The strain along [001] under uniaxial stress at which the minimum direct gap of Si2Ge (I-4m2) reaches 0.26 eV, within 0.02 eV, is sought here by calculations with PBEsol in PySCF. The crystal structures had previously been relaxed with PBE. The settings considered here are restricted to -2, -1, 0, +1 and +2 %.

The search is begun at 0 %, where 0.49 eV is found. As the value lies above the target and one run alone does not indicate the trend, +1 % is tried next, giving 0.54 eV. The change moved the value away from the target. A run on the opposite side, at -1 %, yields 0.39 eV. From a straight line through the two most recent results, the target is expected at about -2.7 %. The run is made at -2 %, the nearest available setting, and gives 0.27 eV. This meets the target: at -2 %, a value of 0.27 eV is obtained, after four runs in total.